This search runs through 13 crystals that contain zirconium one by one. It stops at a density of 4.82 g/cm³, within 0.10 g/cm³. All calculations use LDA in SIESTA.

The table below gives the known mean atomic mass of each candidate.

| candidate | structure | mean atomic mass (u) |
|---|---|---|
| Sr2ZrPbO6 | P4/mmm | 56.97 |
| SrZrO2 | R3m | 52.71 |
| ZrS2 | fluorite | 51.78 |
| ZrH2 | I4/mmm | 31.08 |
| ZrCdSeO2 | P4/mmm | 62.92 |
| ZrHf2Ti3Al2Ni | Pm | 78.27 |
| ZrCoSi2 | Pmn2_1 | 51.58 |
| ZrPtSe4 | P2_1/m | 100.36 |
| ZrWTeS3 | P3m1 | 83.14 |
| KZrTiSnO6 | Cm | 39.29 |
| ZrSiGe2 | P3m1 | 66.14 |
| ZrPd2Si2 | I4/mmm | 72.05 |
| ZrNb3Si4 | Pmm2 | 60.29 |

For crystals that contain zirconium, mean atomic mass and density tend to rise together. Earlier results show a higher mean atomic mass mostly paired with a higher density. This steers the choice.

First up: ZrHf2Ti3Al2Ni, with a calculated density of 7.63 g/cm³. That is too high. The next candidate has a lower mean atomic mass: KZrTiSnO6, at 39.29 u. It gives 3.42 g/cm³. Linear estimate for the mean atomic mass: about 52.25 u. Nearest remaining candidate: SrZrO2, at 52.71 u. Result: 4.82 g/cm³. This is the crystal sought. The search ends after three runs.